# Determination of the biaxial strain in the (0001) plane at which ScInN2 (P3m1) attains a target volume per atom

It was to be determined at which biaxial strain in the (0001) plane the volume per atom of ScInN2 (P3m1) comes to 14.723 Å³ within 0.010 Å³. Calculations were performed with GPAW at the r2SCAN level. No runs can be carried out except at -1.5, -0.75, 0, +0.75 and +1.5 %.

A first calculation was made at 0 %, yielding 14.904 Å³.
A value that is too high has been obtained up to this point. Since stretching a crystal usually gives it more volume, the setting -1.5 % is selected next, and the result is 14.724 Å³.
The tolerance is met, and the search is concluded with two runs in total.